The volume per atom of W4Se3S5 (Cm) is to be brought to 18.375 Å³ (tolerance 0.010 Å³) by varying the strain along [001] under uniaxial stress. Each run uses PBE+D3(BJ) in VASP 6.6.1. Only the following settings are open for runs: -1, -0.5, 0, +0.5 and +1 %.

First run at 0 %: 18.314 Å³. The value is too low. Stretching a crystal usually gives it more volume, so the search moves to +0.5 %, which gives 18.376 Å³.

The target was 18.375 Å³, and this result is within tolerance. Done. The interpolated setting for exactly 18.375 Å³ is about +0.492 %.